**A crystal with the wanted minimum direct gap among crystals that contain zinc**

Target: a minimum direct gap of 0.732 eV, within 0.080 eV, for one of 11 crystals that contain zinc. Calculations are done one at a time with LAK in VASP. All calculations start from structures relaxed with r2SCAN.

For each candidate the table gives the mean atomic mass, which is known beforehand.

| candidate | structure | mean atomic mass (u) |
|---|---|---|
| MgZn4O5 | I-4m2 | 37 |
| Zn4SiSnO8 | I-4 | 38 |
| Zn2CdHgTe2Se2 | Cmm2 | 107 |
| Mg3Zn2Cd3O8 | Pmm2 | 42 |
| MgZnCd2O4 | R3m | 47 |
| Mg3Zn3SeS5 | P3m1 | 42 |
| ZnSnO2 | Pm | 54 |
| Sc3Zn2AlO8 | R-3m | 30 |
| Zn2Cd4Se5S | P3m1 | 84 |
| Zn4CdO5 | I-4m2 | 45 |
| ZnSn2Pb3S6 | P4mm | 93 |

Guide for the choice: in earlier results for crystals that contain zinc, a higher mean atomic mass mostly comes with a smaller minimum direct gap. The first calculation, for Mg3Zn2Cd3O8, gives 1.879 eV. The result is above target. Next comes Zn2Cd4Se5S, whose mean atomic mass is higher at 84 u, and it gives 1.524 eV. To bring the value down, Zn2CdHgTe2Se2 is chosen (mean atomic mass 107 u, higher). Result: 0.769 eV. This crystal fits the target, and the search ends after three runs.